We sought the share of Zn replaced by Cd at which the volume per atom of Zn5Te2Se2S (Cm) reaches 26.33 Å³, within 0.30 Å³, using PET-OMat-S calculations in UPET. Within this study, runs can be made at 0, 20, 60, 80 and 100 % and at no other setting.

A first calculation at 80 % results in 30.03 Å³. To establish a direction after this too-high value, we calculated at 100 %, obtaining 31.49 Å³.

The linear estimate from the last two runs is about 29 %. Choosing the nearest setting, 20 %, gives 26.37 Å³. Since this result is within the tolerance, no further runs were needed. In total, the search took three runs.